**Searching crystals that contain gallium for a given band gap**

Which of 11 crystals that contain gallium has a band gap of 1.429 eV, within 0.050 eV? The band gap is calculated with rSCAN in GPAW, one candidate at a time. The crystal structures were relaxed beforehand with r2SCAN+D3(BJ). Known mean atomic masses of the candidates:

| candidate | structure | mean atomic mass (u) |
|---|---|---|
| GaS | P6_3/mmc | 51 |
| GaIn3Se4 | Pm | 91 |
| GaInTe2 | P-6m2 | 110 |
| Ga4In4Se7S | P3m1 | 83 |
| AlGaIn2Te4 | P3m1 | 105 |
| GaSe | R3m | 74 |
| GaIn2Se2S2 | P3m1 | 74 |
| Ga2SeS | P-3m1 | 63 |
| GaIn3S4 | Cm | 68 |
| GaTe | P6_3/mmc | 99 |
| Ga2SeS | R3m | 63 |

For crystals that contain gallium, earlier results suggest that a higher mean atomic mass usually comes with a smaller band gap, so the choice follows that trend. The calculation for Ga2SeS (P-3m1), the first candidate, gives a band gap of 1.719 eV. The result is above the target. The next candidate should have a higher mean atomic mass, and GaSe (mean atomic mass 74 u) gives 1.439 eV. This crystal is the one sought, and the search ends.